At which biaxial strain in the (010) plane does Pb4Te2SeS (Pmm2) attain a strain normal to the plane of 0.08 % (tolerance 0.03 %)? This is addressed with PET-OMAD-S calculations performed in UPET 0.3.1. Calculations are available only at the following settings: -1.6, -0.8, +0.8 and +1.6 %.

The search starts at +1.6 %, giving −0.28 %.

The result so far is too low. Given that a crystal that is stretched in a plane usually gets thinner across it, +0.8 % is chosen next and yields −0.12 %.

A straight line through the last two runs reaches the target at about −0.20 %. The nearest available setting, −0.8 %, gives 0.10 %.

This lies within the tolerance, and the search ends.